Exercise: at which pressure does the lattice parameter c of Y2TaNbO8 (P2) reach 5.2703 Å, within 0.0050 Å? Calculations with PBE in SIESTA answer this. The search is restricted to 0, 4, 8 and 12 GPa, since no other settings can be run.

Start at 12 GPa: the result is 5.2371 Å.
With the value too low and given that pressure usually shortens the lattice parameters, the search moves to 8 GPa. Result: 5.2709 Å.
This meets the target: at 8 GPa the value is 5.2709 Å, after two runs.
Between the runs, an interpolation puts exactly 5.2703 Å at about 8.07 GPa.